For BeCl2 (Ibam), the share of Cl replaced by Br is sought at which the formation energy equals -1.3313 eV/atom within a tolerance of 0.0200 eV/atom. The calculations use r2SCAN+D3(BJ) in GPAW. At settings other than 0, 25, 50, 75 and 100 %, no runs could be done.

Starting at 50 %, one obtains -1.4841 eV/atom. Being too low, the result calls for a change of setting whose direction is not yet known. The run at 75 % gives -1.4019 eV/atom.

By a linear estimate based on the last two runs, the target lies at about 96 %. The next run is therefore at 100 %, with the result -1.3222 eV/atom. The result therefore agrees with the target of -1.3313 eV/atom within the tolerance, and no further run is needed.